## Finding the strain along [0001] under uniaxial stress that gives ReB2 (P6_3/mmc) a chosen uniaxial stress

The goal here is to find the strain along [0001] under uniaxial stress at which ReB2 (P6_3/mmc) has a uniaxial stress of 4.74 GPa, within 1.00 GPa. We answer this with PBEsol, using the unnamed plane-wave code. The set of allowed settings is limited to -1, -0.5, +0.5 and +1 %.

We start at −0.5 %. This gives −5.28 GPa.

To correct a value that is too low, we use the fact that more stretching needs more tensile stress. This leads to +1 %, and the run gives 10.03 GPa.

If we draw a straight line through the last two results, it meets the target at roughly +0.48 %. We use the closest setting, +0.5 %, and obtain 5.11 GPa.

With this result close enough to 4.74 GPa, the search ends after three runs.

The following table shows each of the runs described above, in chronological order.

```
strain (%)  uniaxial stress (GPa)
−0.5                        −5.28
1                           10.03
0.5                          5.11
```